The search covers 10 crystals that contain phosphorus, looking for a maximum zone-centre phonon frequency without LO shift of 347.92 cm⁻¹ within 5.00 cm⁻¹. I calculated the maximum zone-centre phonon frequency without LO shift for one candidate at a time, with PBEsol in VASP. From earlier calculations, the volume per atom of each candidate is already known:

```json
[
  {"candidate": "GaAlP2 (P3m1)", "volume per atom (Å³)": 20.286},
  {"candidate": "AlIn6Sb4P3 (R3m)", "volume per atom (Å³)": 29.780},
  {"candidate": "K2CuP (Cmcm)", "volume per atom (Å³)": 25.422},
  {"candidate": "Al4GaSb3P2 (R3m)", "volume per atom (Å³)": 25.410},
  {"candidate": "Ga2SbP (P-4m2)", "volume per atom (Å³)": 24.054},
  {"candidate": "CuAu2PS4 (I-4)", "volume per atom (Å³)": 19.042},
  {"candidate": "AlGaAsP (R3m)", "volume per atom (Å³)": 21.520},
  {"candidate": "K3PCl6 (Fm-3m)", "volume per atom (Å³)": 29.363},
  {"candidate": "Ga3P2N (P3m1)", "volume per atom (Å³)": 17.092},
  {"candidate": "Ga4As3P (Pmm2)", "volume per atom (Å³)": 21.984}
]
```

Earlier results for crystals that contain phosphorus show that those with a larger volume per atom mostly have a lower maximum zone-centre phonon frequency without LO shift. That gives a sensible way to choose which candidate to try. For the first run I took CuAu2PS4, and the result is 431.82 cm⁻¹. The value is too high. Going to a larger volume per atom leads to Ga2SbP at 24.054 Å³, which gives 322.66 cm⁻¹. Drawing a straight line through the last two points, the target should lie near a volume per atom of 22.894 Å³. The closest remaining candidate is Ga4As3P at 21.984 Å³, which gives 347.64 cm⁻¹. This crystal is the answer, since its result is within the tolerance of the target.